# A screen of crystals that contain silicon by formation energy

To find a crystal with a formation energy of -2.7657 eV/atom, within 0.1000 eV/atom, candidates from a set of 13 crystals that contain silicon are calculated one by one. The calculations use PBE+D3(BJ) in Quantum ESPRESSO. The following table collects the mean nearest-neighbour distance of the candidates, as found in earlier calculations.

| candidate | mean nearest-neighbour distance (Å) |
|---|---|
| SiS2 (CdI2 type) | 2.30 |
| SiPCl (Ima2) | 2.20 |
| Si3GeO8 (Cmmm) | 1.79 |
| Si2CO2 (I-4m2) | 1.72 |
| SiPbAs2 (P3m1) | 2.46 |
| SiC (P6_3/mmc) | 1.78 |
| In2CdSiO6 (P-6m2) | 1.95 |
| SiSnC2 (I-42d) | 1.97 |
| ZnSiN2 (R3m) | 1.78 |
| SiPbP2 (R3m) | 2.34 |
| HgSiF6 (P4/mmm) | 1.87 |
| SiO2 (P3_221) | 1.62 |
| CdSi2PbO7 (C2) | 1.74 |

Within crystals that contain silicon, previous results show a link between the two properties: a larger mean nearest-neighbour distance mostly means a higher formation energy. The next candidate is chosen with this in mind. HgSiF6 is calculated first, with a result of -2.0431 eV/atom. Too high, so the next choice is Si2CO2, whose mean nearest-neighbour distance is smaller (1.72 Å). The result is -1.5768 eV/atom. Against the rule of thumb, the result moved away from the target with Si2CO2. The mean nearest-neighbour distance does not account for everything, so the search goes on. To bring the result down, the search picks a crystal with a smaller mean nearest-neighbour distance: SiO2 (1.62 Å). It gives -2.7970 eV/atom. This crystal fits the search, and no further candidates are needed.